The aim is to find, among 15 crystals that contain tungsten, a crystal whose volume per atom is 16.06 Å³ within 0.20 Å³. We calculate one candidate after another, using MACE-MPA-0 in MACE 0.3.16. Each candidate comes with a known mean atomic mass, as listed below.

```
candidate,structure,mean atomic mass (u)
Co2AgW,P4/mmm,102
WP,wurtzite,107
W3MoSi6Ge2,Pm,80
Hf3W3C5,Cm,104
Nb2RuWC4,Pmm2,65
HfW,Cmmm,181
Zr3W3C5,Cm,80
ZrNb2WN4,Cm,65
CuWO4,P-1,52
CrWMoN3,P3m1,62
TiW2Si2C5,R3m,53
RuWN2,P4/mmm,78
MnW,Cmm2,119
BaSrZnWO6,F-43m,57
Co4WMo3,P-6m2,88
```

Previous results for crystals that contain tungsten point to a simple trend, in which those with a higher mean atomic mass mostly also have a larger volume per atom. The choice of candidates follows this trend.

1. Our first choice is BaSrZnWO6. Its volume per atom is 13.58 Å³.
2. The value is too low. Co4WMo3 has a higher mean atomic mass, namely 88 u, so it comes next, giving 13.17 Å³.
3. The rule of thumb fails for Co4WMo3, whose result lies further from the target. So the mean atomic mass is not all that counts. We continue. To bring the result up, we choose WP, whose mean atomic mass is higher at 107 u. The calculation gives 15.95 Å³.

This crystal meets the target of 16.06 Å³ within the tolerance, which ends the search after three runs.